Finding the biaxial strain in the (010) plane that gives ZnCdSn4O6 (Cm) the wanted volume per atom

The aim is to locate the biaxial strain in the (010) plane for which ZnCdSn4O6 (Cm) has a volume per atom of 18.160 Å³, accurate to 0.040 Å³, and GPAW calculations at the PBE level serve this purpose. Only the settings -0.75, 0, +0.75 and +1.5 % are accessible to the calculations, which restricts the comparison to these points.

Starting at +1.5 %, one obtains 18.413 Å³. The result so far was too high, and since stretching a crystal usually gives it more volume, the next run used 0 %, which gave 17.904 Å³. A straight line through the last two runs reaches the target at about +0.75 %, and the nearest available setting, +0.75 %, gives 18.154 Å³. As this result falls within the tolerance around the target of 18.160 Å³, the search stopped at this point.

The runs described above are collected in the following table in the order in which they were carried out.

```
strain (%)  volume per atom (Å³)
1.5                       18.413
0                         17.904
0.75                      18.154
```